The question is which biaxial strain in the (110) plane brings the band gap of Na2O (antifluorite) to 3.32 eV, within 0.01 eV. Calculations with HSE06@PBE in GPAW 26.7.0 answer it. All crystal structures come from an earlier relaxation with PBEsol. Runs are possible only at 0, +0.8, +1.6 and +2.4 %.

The first run, at 0 %, gives 3.51 eV. The first setting lay at the edge of the range. The resulting value was too high. The search could only continue in one direction. It continued with +0.8 %. The value there is 3.45 eV. The linear estimate from the last two runs is about +2.53 %. The closest setting on offer is +2.4 %. The result is 3.32 eV. This matches the target within the tolerance. The search ends here.

All runs appear below in the order in which they were made.

```
strain (%),band gap (eV)
0,3.51
0.8,3.45
2.4,3.32
```